We sought the pressure at which the minimum direct gap of MoTeO6 (P4/mbm) reaches 0.73 eV, within 0.02 eV. The minimum direct gap was calculated with r2SCAN in GPAW 26.7.0. Only 0, 5, 10, 15 and 20 GPa are available as settings for the runs.

A first calculation at 0 GPa yields 0.59 eV. The result of the first run was too low. That run used a setting at the end of the range, so only one side was left to search. With 10 GPa, the value was 0.86 eV. The linear estimate is 5.2 GPa. The nearest setting we can use is 5 GPa. It gives 0.74 eV. This lies within the tolerance, which ends the search after three runs.